**Selecting from elemental crystals by elastic constant C44**

Which of 8 elemental crystals has an elastic constant C44 of 62.8 GPa, within 2.0 GPa? We calculate the elastic constant C44 one candidate at a time with vdW-DF2 in SIESTA 5.4.2.

For each candidate, the volume per atom is already known from earlier calculations:

| candidate | structure | volume per atom (Å³) |
|---|---|---|
| W | bcc | 17.0 |
| Sr | bcc | 51.0 |
| Mg | bcc | 22.6 |
| Ta | bcc | 19.1 |
| Si | diamond | 21.7 |
| Li | fcc | 19.2 |
| Mg | hcp | 22.9 |
| Sr | fcc | 50.3 |

Earlier results for elemental crystals show that those with a larger volume per atom mostly have a lower elastic constant C44, which guides our choice among them. Our first calculation, for W, yields 130.8 GPa. The value is above the target. The next candidate should have a larger volume per atom. Sr (fcc) has 50.3 Å³, and it gives 15.8 GPa. The result is below the target. Next is Mg (hcp), with a smaller volume per atom of 22.9 Å³, giving 19.9 GPa. The value is too low, and Ta, having a smaller volume per atom of 19.1 Å³, is therefore examined. It gives 62.6 GPa. That matches the target of 62.8 GPa, so this is the crystal sought.